## Finding the biaxial strain in the (100) plane that gives Si2GeO6 (C222) a chosen volume per atom

Let's find the biaxial strain in the (100) plane at which the volume per atom of Si2GeO6 (C222) hits 15.17 Å³, within 0.03 Å³. We use GPAW with PBEsol for each run. The settings we can run are -2, -1, 0, +1 and +2 %, and those are the only ones available to us.

Starting at -2 %, we get 14.56 Å³. The value so far is too low. We know that stretching a crystal usually gives it more volume, so the next setting should be on the side this points to. That is -1 %, and it gives 14.71 Å³. A straight line through the last two runs reaches the target at about +2.1 %. The nearest setting we can use is +2 %, and it gives 15.16 Å³. That is within the tolerance of the target, so the search ends here.